Determination of the pressure that gives Ga2GeTe4 (R-3m) the required volume per atom

The question addressed here is which pressure gives Ga2GeTe4 (R-3m) a volume per atom of 25.529 Å³, with a tolerance of 0.200 Å³. The answer is obtained from LDA calculations in CP2K 2026.2. Runs can be carried out at 0, 1.5, 3 and 4.5 GPa only.

Starting at 0 GPa, the value obtained is 25.883 Å³.

At this stage the result is too high. It is known that pressure lowers the volume per atom. The search therefore moves to 1.5 GPa, where the calculated value is 24.960 Å³.

The target of 25.529 Å³ lies between the results for 0 GPa and 1.5 GPa, which are neighbouring settings, but neither result is within the tolerance. The closer of the two is 0 GPa, with 25.883 Å³. Linear interpolation between the two results places the target at about 0.6 GPa.